The task was to identify, among 12 crystals of three elements, a crystal with a Sommerfeld coefficient of 7.6 mJ/(K²·mol of atoms) ± 0.2 mJ/(K²·mol of atoms). I calculated candidates one by one using PBEsol+DMFT in w2dynamics 1.1.5 on the bands of Quantum ESPRESSO 7.5. The geometries come from a prior relaxation with PBEsol. The DMFT results are for the paramagnetic state at 600 K. For each candidate, the quasiparticle mass enhancement from earlier calculations is as follows.

```
candidate         mass enhancement
TiAl10W (P312)                 1.2
CsFeSb (P4/nmm)                3.1
ZrTaV4 (Pmma)                  1.2
CoNi2Pt12 (I4/m)               1.7
TaV3C4 (Pm-3m)                 1.2
SrCuO2 (P4/mmm)                1.6
FeRh2Se4 (P-1)                 2.6
Cr2PtW (Ama2)                  1.6
FeSiGe (I4/mmm)                1.4
RuWN2 (P3m1)                   1.1
MnFeB (P4/mbm)                 1.8
V2Zn3Al3 (C222)                1.9
```

Among crystals of three elements, earlier results indicate that a larger quasiparticle mass enhancement usually comes with a larger Sommerfeld coefficient. This tells me which candidate to try.

I began with CoNi2Pt12, whose Sommerfeld coefficient I calculated as 6.2 mJ/(K²·mol of atoms). The result is below the target. Next came MnFeB, with a larger quasiparticle mass enhancement of 1.8, which gave 6.3 mJ/(K²·mol of atoms). Since the value falls short of the target, I took V2Zn3Al3, whose quasiparticle mass enhancement is larger at 1.9. The result was 3.1 mJ/(K²·mol of atoms). Contrary to the rule of thumb, V2Zn3Al3 lies further from the target. The quasiparticle mass enhancement is evidently not all that counts, and I went on with further candidates. To bring the value up, I picked CsFeSb, with a larger quasiparticle mass enhancement (3.1), and got 7.5 mJ/(K²·mol of atoms). This is the crystal the search was meant to find, and no further candidates need checking.